On the biaxial strain in the (10-10) plane required for a prescribed minimum direct gap of GaCuO2 (R-3m)

At which biaxial strain in the (10-10) plane does the minimum direct gap of GaCuO2 (R-3m) attain 1.60 eV, within a tolerance of 0.01 eV? This question is addressed by PBEsol calculations in the unnamed plane-wave code. Calculations could be carried out only at -0.5, 0, +0.5 and +1 %.

At 0 %, the first result is 1.66 eV.
This value is too high, and since a single run does not indicate the direction of change, a second run is made at +1 %. It gives 1.54 eV.
A linear estimate from the last two runs gives about +0.50 %. The nearest setting that can be used is +0.5 %, yielding 1.60 eV.
With this result inside the tolerance, the search is complete after three runs in total.